The question is which of 9 crystals that contain lutetium has a transverse speed of sound of 1.78 km/s, within 0.06 km/s. The transverse speed of sound was calculated for one candidate at a time, with MACE-MPA-0 in MACE 0.3.16. The volume per atom of each candidate is known from earlier calculations and is listed below.

```json
[
  {"candidate": "LaLuBiP", "structure": "R3m", "volume per atom (Å³)": 28.4},
  {"candidate": "Lu2Hf2O7", "structure": "Fd-3m", "volume per atom (Å³)": 12.7},
  {"candidate": "LuSc3S4", "structure": "Pm-3m", "volume per atom (Å³)": 18.2},
  {"candidate": "LuAu", "structure": "CsCl type", "volume per atom (Å³)": 22.0},
  {"candidate": "LuYHg6", "structure": "R-3m", "volume per atom (Å³)": 23.4},
  {"candidate": "LuVIn", "structure": "Fmm2", "volume per atom (Å³)": 21.5},
  {"candidate": "LuSiO", "structure": "R-3m", "volume per atom (Å³)": 16.1},
  {"candidate": "CaLu2CrO6", "structure": "R-3", "volume per atom (Å³)": 12.8},
  {"candidate": "Lu2ZnS4", "structure": "spinel", "volume per atom (Å³)": 22.7}
]
```

Earlier results for crystals that contain lutetium show that those with a larger volume per atom mostly have a lower transverse speed of sound, and this is used to guide the choice of candidates. For the first candidate, LuSiO, the transverse speed of sound comes out as 3.26 km/s. Since the result is above the target, I chose a crystal with a larger volume per atom, namely LuYHg6 (23.4 Å³), which gave 0.91 km/s. A linear estimate from the last two results points to a volume per atom near 20.7 Å³. The closest remaining candidate is LuVIn, at 21.5 Å³, which gives 1.76 km/s. The result agrees with 1.78 km/s, which identifies this crystal as the one sought.